Choosing the strain along [1-100] under uniaxial stress for a desired mean nearest-neighbour distance in SiC (wurtzite)

Using PBEsol as run in VASP 6.6.1, calculations are performed for SiC (wurtzite) at several values of the strain along [1-100] under uniaxial stress until its mean nearest-neighbour distance lies within 0.0010 Å of 1.8884 Å. For this question, the available settings are -1.2, 0, +1.2 and +2.4 %. Runs at any setting in between cannot be made.

Starting at −1.2 %, the calculation returns 1.8728 Å. Stretching a crystal usually moves its atoms apart, as is known from physics. With the current value too low, this fixes the side on which the next setting lies, and 0 % was therefore run. Its result was 1.8843 Å.

The change was in the right direction, though too small, and the setting is therefore taken further, to +2.4 %. The result is 1.8927 Å. Drawing a straight line through the last two runs places the target near +1.2 %. The closest setting that can be used is +1.2 %, and there the result is 1.8884 Å. This is within the tolerance, and the search ends here after four runs.